Tuning the minimum direct gap of Ge2Sn2Se3S (Pm) through the biaxial strain in the (001) plane

Our question concerns Ge2Sn2Se3S (Pm): what biaxial strain in the (001) plane brings its minimum direct gap to 0.886 eV, give or take 0.006 eV? To find out, we run rev-vdW-DF2 calculations in Quantum ESPRESSO. You are limited to the settings 0, +0.8, +1.6 and +2.4 %, and no runs can be made at values in between.

At +0.8 %, where we start, the calculation gives 0.846 eV. That is below the target, but one point is not enough to know in which direction to move. A second run at +2.4 % gives 0.901 eV. The linear estimate based on the last two runs is about +1.96 %. Since +1.6 % is the nearest setting we have, we run there and find 0.870 eV. At this point the search stops without success: the settings +1.6 % and +2.4 % are adjacent, their results bracket the target of 0.886 eV, and both lie outside the tolerance. The nearest result belongs to +2.4 % and is 0.901 eV. A straight line through the two points crosses the target near +2.01 %.